The question is at which share of Se replaced by S the mean nearest-neighbour distance of CaSn3Se4 (Pm-3m) reaches 2.9475 Å, within 0.0060 Å. I answered it with MACE-MPA-0+D3(BJ) calculations in MACE 0.3.16. We can only run the calculations at 0, 25, 50, 75 and 100 %.

Run one, at 50 %: 2.9305 Å. This is below the target, and the direction is not yet known. A second run at 75 % gives 2.9083 Å. The linear estimate from the last two runs is about 31 %. The closest setting available is 25 %, giving 2.9583 Å. There is no setting that meets 2.9475 Å within the tolerance. The results for the neighbouring settings 25 % and 50 % lie on either side of it, and neither is close enough. 25 % is the closer one, at 2.9583 Å. Joining the two results with a straight line gives about 35 % for the target.